The aim is to find the share of P replaced by As at which the mean nearest-neighbour distance of InP (zinc blende) equals 2.575 Å to within 0.005 Å. I use PBE calculations carried out with GPAW 26.7.0. I could only run calculations at 0, 25, 50, 75 and 100 %, so the answer is restricted to these settings.

My first run, at 50 %, gives 2.610 Å. Since the result is too high and one run does not indicate the direction, I add a run at 75 %, which gives 2.626 Å. Since the last step went the wrong way, I run at 25 % on the other side and find 2.592 Å. I continue in the same direction to 0 %, as the previous step was too short. It gives 2.575 Å. This matches the target of 2.575 Å within the tolerance, so I stopped the search after four runs.